For Ga3InSe4 (P3m1), the question was which share of In replaced by Al would bring the band gap to 2.45 eV, within 0.01 eV. Runs with PBE0@PBE in GPAW were made to settle it. The calculations started from structures that had been relaxed with PBE+D3(BJ). The available settings were 0, 33.3, 66.7 and 100 %, and no calculations were made between or beyond them.

At 100 %, the first calculation gave 2.47 eV. With the first run at the end of the available range and its result too high, every remaining candidate lay on one side. We took 66.7 % next and obtained 2.45 eV. This fell within the tolerance, so the search was complete after two runs.